Among 9 crystals of three elements, a crystal is sought whose band gap equals 1.947 eV to within 0.100 eV. Candidates are calculated one after the other with PBE0 in VASP. All values refer to crystal structures that had been relaxed with PBE+D3(BJ) in an earlier step. Prior to the search, the mean atomic mass of each candidate is known. These values are given below.

| candidate | structure | mean atomic mass (u) |
|---|---|---|
| Bi4Se3S3 | P2/m | 116.9 |
| ZrSnCl8 | P2 | 49.4 |
| Mo2Se3S | P-6m2 | 76.8 |
| Ga3InS4 | P3m1 | 56.5 |
| GaInS2 | P-6m2 | 62.2 |
| W2Se3S | P3m1 | 106.1 |
| MgZnCl4 | C2/m | 38.6 |
| SnSeS | C2/m | 76.6 |
| ZrSnS4 | P3m1 | 56.4 |

The choice is guided by earlier results for crystals of three elements, in which those with a higher mean atomic mass mostly have a smaller band gap.

1. For MgZnCl4, the first candidate, the calculated band gap is 6.660 eV.
2. Since the value is too high, a candidate with a higher mean atomic mass follows, namely Bi4Se3S3 with 116.9 u. The calculation gives 1.470 eV.
3. A straight line through the last two results puts the target at a mean atomic mass of about 109.7 u. Of the remaining candidates, W2Se3S comes nearest (106.1 u), and it gives 1.957 eV.

This identifies the crystal sought, after three runs.